Task: set the biaxial strain in the (001) plane so that the volume per atom of MnFeNi6 (P4/mmm) is 11.062 Å³, within 0.020 Å³. Method: MEAM. Program: LAMMPS. Only the settings -3, -2, -1 and 0 % can be computed.

Start at -1 %. The run gives 11.161 Å³. The value so far is too high. Since stretching a crystal usually gives it more volume, the next setting is -3 %. It gives 10.943 Å³.

The last two runs define a straight line. It meets the target near -1.9 %. The closest setting is -2 %, which gives 11.053 Å³. The target 11.062 Å³ is met within the tolerance. The search ends here.

Each run described above appears in the table, in the order in which it was made.

```
strain (%)  volume per atom (Å³)
-1                        11.161
-3                        10.943
-2                        11.053
```